Screening crystals that contain sodium for a specified band gap

The question in this section is which of 12 crystals that contain sodium has a band gap of 5.3 eV, to within 0.3 eV. The band gap was calculated one candidate at a time with HSE06@PBE in GPAW. Before these calculations, the structures were relaxed using a different method, r2SCAN. The table below gives the mean atomic mass of every candidate, which was known beforehand.

| candidate | mean atomic mass (u) |
|---|---|
| KNaH4N2 (Pm) | 12 |
| NaNO3 (R-3c) | 17 |
| Na2LaYO4 (C2/m) | 42 |
| NaHfNbPbO6 (F-43m) | 60 |
| Cs2NaYF6 (Fm-3m) | 49 |
| NaYSe2 (R-3m) | 67 |
| NaSbN2 (R-3m) | 43 |
| K5NaSe3 (P-62m) | 51 |
| NaMgF3 (Pnma) | 21 |
| Na2SO4 (Fddd) | 20 |
| KNaCl2 (P4/mmm) | 33 |
| NaLiNb2Se6 (Amm2) | 69 |

Earlier results for crystals that contain sodium show that those with a higher mean atomic mass mostly have a smaller band gap, and this was used to guide the choice of candidates.

The search started with NaHfNbPbO6, giving a band gap of 4.5 eV. The result falls short of the target, so K5NaSe3 was chosen for its lower mean atomic mass (51 u). It gives 2.0 eV. For K5NaSe3 the value went the wrong way, which shows that the mean atomic mass does not decide everything. The search carries on from here. Since the result is too low, I moved to NaMgF3, whose mean atomic mass is lower at 21 u, and this gives 9.4 eV. Based on a straight line through the last two results, the mean atomic mass needed is about 38 u. The closest remaining candidate is Na2LaYO4 (42 u), giving 5.5 eV. This is within the tolerance, so this crystal is the one that was being looked for.